My question here is which of 11 crystals that contain aluminium reaches a Young's modulus of 204.8 GPa, with a tolerance of 5.0 GPa. I answered it by calculating candidates one after another with SevenNet-l3i5 in SevenNet.

For each candidate I already have the mean nearest-neighbour distance from previous calculations, which the following table lists.

```
candidate	mean nearest-neighbour distance (Å)
Al5As3P2 (R3m)	2.4147
AlGaInN3 (P3m1)	1.9617
Al2SnC2 (P-3m1)	2.1765
AlGaInAs3 (Cm)	2.5157
Al4CoNiPd2 (I4mm)	2.5556
TiAl2W3C2 (P3m1)	2.2829
Al2BiP (R-3m)	2.6768
ScAlGa2In2N6 (Cm)	1.9907
Al5NiPt4 (P3m1)	2.5163
AlInCu2Te4 (I-4)	2.6395
AlGaInN3 (P2_1)	1.9606
```

For crystals that contain aluminium, previous results indicate that the Young's modulus is mostly lower when the mean nearest-neighbour distance is larger. This tells me which candidate to take next. The search starts with Al2BiP. Its Young's modulus is 65.9 GPa. The result is below the target. Moving to a smaller mean nearest-neighbour distance, I took ScAlGa2In2N6, at 1.9907 Å, which gives 161.2 GPa. Since the value falls short of the target, the next candidate should have a smaller mean nearest-neighbour distance. I chose AlGaInN3 (P2_1) (1.9606 Å) and obtained 205.8 GPa. This is the crystal I was looking for, so the search ends here, after three runs.